Among 11 crystals of two elements, we looked for a minimum direct gap of 1.869 eV to within 0.200 eV, calculating one candidate at a time with SCAN in VASP 6.6.1. We did not relax the structures again. They had been relaxed earlier with PBE. We used the known mean atomic mass of the candidates, listed here.

```
candidate	structure	mean atomic mass (u)
TiO2	fluorite	26.62
La2O3	P-3m1	65.16
Si3N4	Fd-3m	20.04
Ti2O3	Pnma	28.75
Ge3N4	I-43d	39.13
Ga2S3	Cc	47.13
Si3N4	I-43d	20.04
SnS2	Fd-3m	60.94
PbS	rock salt	119.63
MgO	rock salt	20.15
ZnO	wurtzite	40.69
```

Earlier results for crystals of two elements showed that those with a higher mean atomic mass mostly have a smaller minimum direct gap. This guided the choice of candidates.

The first candidate was Si3N4 (Fd-3m), and its minimum direct gap came out as 3.941 eV.

Since the result was too high, we chose SnS2, with a higher mean atomic mass (60.94 u). Its result was 1.504 eV.

A straight line through the last two results put the target at a mean atomic mass of about 54.81 u. The nearest remaining candidate was Ga2S3 (47.13 u), which gave 1.962 eV.

So this was the crystal in question, found after three runs.